At which strain along [010] under uniaxial stress does the uniaxial stress of ZnSnO3 (C2/m) reach -2.519 GPa, within 0.400 GPa? I answer this with PBEsol calculations in VASP. The settings I can compute are limited to -2, -1, +1 and +2 %.

Run one, at +1 %: 2.170 GPa. The value so far is too high. Since more stretching needs more tensile stress, I moved to -2 %, which gives -4.609 GPa.

The linear estimate from the last two runs is about -1.1 %. I run the closest setting, -1 %, and get -2.256 GPa. The value is close enough to -2.519 GPa, so I end the search after three runs.